**Selection of crystals of space group P1 by formation energy**

For 9 crystals of space group P1, the formation energy is calculated successively with r2SCAN in GPAW 26.7.0 until one is found with a value of -0.7422 eV/atom, within 0.1000 eV/atom. Earlier calculations provide the mean nearest-neighbour distance of each candidate, as listed in the following table.

```
candidate     mean nearest-neighbour distance (Å)
Si2GeSnO8                                   1.692
SiP2C                                       1.908
Ge2SnS5O                                    2.099
SiGe                                        2.395
Na4MgZnSi2O8                                1.841
Al2Cu2TeSeS2                                2.358
ZnCu2SnSe3S                                 2.367
ZrGe2S2O4                                   1.872
Na6B2Se5S                                   2.347
```

For crystals of space group P1, the mean nearest-neighbour distance and the formation energy have been found to rise together in most cases, which informs the selection of the next candidate.

The first calculation concerns Na4MgZnSi2O8 and yields a formation energy of -2.4689 eV/atom. As the result is too low, Na6B2Se5S is chosen next, its mean nearest-neighbour distance of 2.347 Å being larger. It produces -0.9940 eV/atom. This result is too low, so a crystal with a larger mean nearest-neighbour distance is taken next: SiGe, whose mean nearest-neighbour distance is 2.395 Å. It gives 0.2064 eV/atom. The last two results, taken along a straight line, suggest a mean nearest-neighbour distance near 2.357 Å. Among those not yet calculated, Al2Cu2TeSeS2 comes closest at 2.358 Å. Its result is -0.7549 eV/atom. At -0.7549 eV/atom, the value obtained for Al2Cu2TeSeS2 meets the target, and the search concludes after four runs.